Screening films with (110) faces for a target ionisation energy

The ionisation energy of 13 films with (110) faces is calculated one by one with r2SCAN (VASP 6.6.1) until one reaches 5.580 eV within 0.070 eV.

Earlier calculations give the following band gap for the candidates.

| candidate | crystal structure | film | band gap (eV) |
|---|---|---|---|
| AlAs(110) | zinc blende | 12.1 Å | 1.38 |
| CaC2(110) | I4/mmm | 8.1 Å | 1.92 |
| SrCaOsH6(110) | F-43m | 10.4 Å | 2.31 |
| LiGaSe2(110) | I-42d | 8.3 Å | 2.86 |
| SiO2(110) | rutile | 11.9 Å | 4.80 |
| Li2SiO3(110) | Cmc2_1 | 4.7 Å | 4.51 |
| BN(110) | zinc blende | 3.8 Å | 1.07 |
| AlN(110) | zinc blende | 15.5 Å | 3.30 |
| GaP(110) | zinc blende | 9.7 Å | 1.26 |
| CdO(110) | zinc blende | 5.4 Å | 1.02 |
| Cs3AlF6(110) | Fm-3m | 9.8 Å | 5.75 |
| KCl(110) | rock salt | 13.3 Å | 5.15 |
| MgTe(110) | zinc blende | 11.5 Å | 2.91 |

Previous results for films with (110) faces: larger band gap, mostly higher ionisation energy. Used to order the candidates. Began with AlN(110), which gives 5.838 eV. Too high, so the search moves to a smaller band gap. LiGaSe2(110), with 2.86 eV, gives 6.313 eV. LiGaSe2(110) moved the result away from the target, against the rule of thumb. Band gap does not decide alone. Search continues. Since the value is too high, the next candidate should have a smaller band gap. I take AlAs(110) (1.38 eV), which yields 5.621 eV. Accepted as the crystal looked for. Total: three runs.